## Finding the share of Ga replaced by B that gives AlGa3In2As6 (Cm) a chosen lattice parameter a

We asked at which share of Ga replaced by B the lattice parameter a of AlGa3In2As6 (Cm) reaches 13.197 Å, to within 0.050 Å, and answered this with PBEsol calculations in VASP. Only the settings 0, 33.3, 66.7 and 100 % are accessible in these calculations.

We started at 0 %, which gives 13.626 Å.

Because the first run was made at an extreme setting and its value came out too high, the search can move in one direction only. With 66.7 %, the result is 12.937 Å.

Fitting a straight line to the last two points gives an estimate of about 42 %. The next run is at the nearest available setting, 33.3 %, and gives 13.174 Å.

With this, the target of 13.197 Å is met within the tolerance, and the search is finished after three runs.